Goal: find the pressure that brings the mean nearest-neighbour distance of TaAlCu (Amm2) to 2.5457 Å, give or take 0.0010 Å. Method: r2SCAN, code: the unnamed code. Runs are possible only at 0, 2, 4 and 6 GPa.

A first calculation at 4 GPa yields 2.5370 Å.

Our last value was too low, and since pressure usually brings the atoms closer together, we know where to look next. The run at 0 GPa gives 2.5535 Å.

Drawing a straight line through the last two points puts the target near 1.9 GPa. So we go to 2 GPa, which gives 2.5451 Å.

That is within the tolerance, so the search ends here.

Below is the full list of runs, in the same order as they were made.

```
pressure (GPa),mean nearest-neighbour distance (Å)
4,2.5370
0,2.5535
2,2.5451
```